### The in-plane stress of GeSnO4 (P2_1/c) as the biaxial strain in the (001) plane is varied

This section finds the biaxial strain in the (001) plane that gives GeSnO4 (P2_1/c) an in-plane stress of -1.6 GPa, within 0.3 GPa. All runs used PET-OMat-S as implemented in UPET. Only -1, -0.5, +0.5 and +1 % are available as settings for the runs.

A first calculation at +1 % yields 2.8 GPa. It is known that more stretching needs more tensile stress. The result so far was too high, so the next setting was -0.5 %. This gave -1.5 GPa. This meets the target within the tolerance. The search required two runs.